The question is simple: for which biaxial strain in the (0001) plane does the mean nearest-neighbour distance of WMoS4 (P-6m2) come to 2.411 Å, within a margin of 0.001 Å? Calculations with PBE+D3(BJ) in the unnamed plane-wave code supply the answer. The calculations can only be run at a fixed set of settings, however: -1, -0.5, 0, +0.5 and +1 %.

The opening run is made at 0 % and returns 2.404 Å. At this point the value is too low. It is well established that stretching a crystal usually moves its atoms apart, so +0.5 % is the sensible next step. It gives 2.407 Å. If the last two results are joined by a straight line, the target lies at about +1.17 %. The nearest setting available, +1 %, gives 2.410 Å. The result is within the tolerance, so the search finishes after three runs.